### Finding a target Debye temperature among crystals of 5 elements

I tried to identify which of 9 crystals of 5 elements has a Debye temperature matching 345.9 K within 10.0 K. For this I ran MACE-MPA-0+D3(BJ) calculations in MACE 0.3.16, one candidate at a time.

From earlier calculations, I already knew the mean nearest-neighbour distance of each candidate. These values are listed here:

```
candidate,structure,mean nearest-neighbour distance (Å)
SrLi2TaNbO7,P4/mmm,2.0479
Ba2Ca2BiAsS,I4mm,2.9598
In3Sb3Te4SeS4,Cm,2.7475
Al2GaIn5Sb2P6,Pm,2.4953
ScTaNbAlO8,Cm,1.9128
Be2SiGeAs2P2,P1,2.1987
Mg2ZrHfTi2O10,Cm,1.9628
SrCaLi8B4O12,P2/m,1.6458
LiScNbAlO6,Pm,1.8942
```

I chose the next candidate based on earlier results for crystals of 5 elements, where a larger mean nearest-neighbour distance usually comes with a lower Debye temperature. I started with SrLi2TaNbO7, which gave 520.5 K. This was too high, so I chose a crystal with a larger mean nearest-neighbour distance next: In3Sb3Te4SeS4, whose mean nearest-neighbour distance is 2.7475 Å. It gave 156.6 K. From a linear estimate based on the last two results, the target should lie near a mean nearest-neighbour distance of 2.3836 Å. The closest remaining candidate was Al2GaIn5Sb2P6, at 2.4953 Å, which gave 248.8 K. Using the last two results for a linear estimate, I expected the target at a mean nearest-neighbour distance of about 2.2297 Å. Among the remaining crystals, Be2SiGeAs2P2 with 2.1987 Å was the nearest, and its result was 453.9 K. In the end, the search gave no crystal in the range I needed. My results and the search rule placed the wanted mean nearest-neighbour distance between 2.1987 Å and 2.4953 Å, and none of the candidates still open to me has a value there. The nearest result I obtained belongs to Al2GaIn5Sb2P6, with 248.8 K.